The aim is a density of 10.89 g/cm³ for CuAg2Sn (Pmn2_1), within 0.07 g/cm³, by changing the pressure. Each setting was calculated with PBEsol, using VASP. One thing to be aware of is that the setting cannot be varied freely. Runs are possible at 0, 5, 10, 15 and 20 GPa and at no other values.

I started at 20 GPa, which gives 11.21 g/cm³. The current result is too high, and pressure raises the density. Putting those two together, the next setting to try was 10 GPa. It gave 10.62 g/cm³. Drawing a straight line through the last two results puts the target at roughly 14.6 GPa. The closest setting I could use is 15 GPa, and it gives 10.93 g/cm³. This result is within the tolerance, which ends the search.

If it helps, this table lists each run from the first to the last.

```
pressure (GPa)  density (g/cm³)
20                        11.21
10                        10.62
15                        10.93
```